So for InS (single layer), we're looking for the strain along a shortest lattice vector under uniaxial stress where the ionisation energy comes out at 6.28 eV, within 0.01 eV. The runs are PBE+D3(BJ)+SOC, done in SIESTA. The choices are -2.4, -1.2, 0, +1.2 and +2.4 %. Those are the only settings we can run.

First run: 0 %. Result: 6.31 eV.

We're above the target. Which way to move? One run can't say. So we try +1.2 %, and get 6.28 eV.

Close enough to 6.28 eV. We can stop.